Which of 11 crystals that contain yttrium has a maximum zone-centre phonon frequency without LO shift of 528.2 cm⁻¹, within 20.0 cm⁻¹? The maximum zone-centre phonon frequency without LO shift is calculated for one candidate at a time with MACE-MPA-0 in MACE.

For each candidate, the volume per atom from earlier calculations is given in the table below.

| candidate | volume per atom (Å³) |
|---|---|
| Y2NiO4 (I4/mmm) | 12.1 |
| Y2ZnSe4 (spinel) | 27.7 |
| CaYMg4 (F-43m) | 27.1 |
| YInCu2O4 (C2/m) | 15.2 |
| LaYSc2O6 (Fm-3m) | 13.2 |
| La2YAlO6 (P4/mmm) | 13.6 |
| YScAl2N4 (Pm) | 13.1 |
| YInN2 (R-3m) | 13.9 |
| Y2MgGeO6 (P4/mmm) | 11.1 |
| CaY2Se4 (spinel) | 31.4 |
| YTaO4 (Pbcn) | 13.1 |

Earlier results for crystals that contain yttrium show a tendency for the maximum zone-centre phonon frequency without LO shift to be lower when the volume per atom is larger. This is used to guide the selection.

The first candidate is Y2ZnSe4, with a maximum zone-centre phonon frequency without LO shift of 214.8 cm⁻¹.

With the result below the target, we continue with YInCu2O4, whose volume per atom is smaller at 15.2 Å³. It gives 622.8 cm⁻¹.

The result lies above the target. Moving to a larger volume per atom, we calculate CaYMg4 (volume per atom 27.1 Å³) and find 289.9 cm⁻¹.

For the wanted crystal, the guiding rule and the computed results point to a volume per atom in the range from 15.2 Å³ to 27.1 Å³. None of the candidates not yet tried lies within that range, and so the search stops after the three runs. The nearest value we obtained was 622.8 cm⁻¹, for YInCu2O4.